The maximum zone-centre phonon frequency without LO shift of crystals of three elements and the selection of a candidate

This section seeks, among 11 crystals of three elements, one whose maximum zone-centre phonon frequency without LO shift is 422.6 cm⁻¹ within 20.0 cm⁻¹. Each candidate is calculated in turn with PBE in VASP. The table below lists the volume per atom of each candidate, taken from earlier calculations.

| candidate | volume per atom (Å³) |
|---|---|
| Hg2AsCl (P3m1) | 32.406 |
| Ca3ZnO4 (R-3m) | 13.053 |
| RuTeSe (Pmn2_1) | 21.040 |
| ZrGeO4 (P4/nbm) | 10.597 |
| TaMoN (R3m) | 12.835 |
| TaNbN2 (Pmm2) | 10.940 |
| Ti2CdHg (Heusler) | 18.899 |
| Al5AsP4 (R3m) | 21.371 |
| Co2NiCu (I4/mmm) | 11.166 |
| MgGeN2 (Pna2_1) | 12.063 |
| CaBe3O4 (P-62c) | 10.003 |

Among crystals of three elements, a larger volume per atom has mostly gone with a lower maximum zone-centre phonon frequency without LO shift in earlier results, and the choice of candidates follows this.

With TaNbN2 as the first candidate, the result is 571.6 cm⁻¹. To bring the value down, the next candidate is Ca3ZnO4, whose volume per atom is larger at 13.053 Å³. The result is 524.9 cm⁻¹. A straight line through the last two results puts the target at a volume per atom of about 17.682 Å³. Of the candidates left, Ti2CdHg comes nearest at 18.899 Å³, and it gives 196.7 cm⁻¹. Taken together, the three runs narrow the expected volume per atom of the wanted crystal to the range between 13.053 Å³ and 18.899 Å³, with 422.6 cm⁻¹ as the aim. None of the candidates not yet tried lies in that range, so the search stops here. The closest value obtained was 524.9 cm⁻¹, for Ca3ZnO4.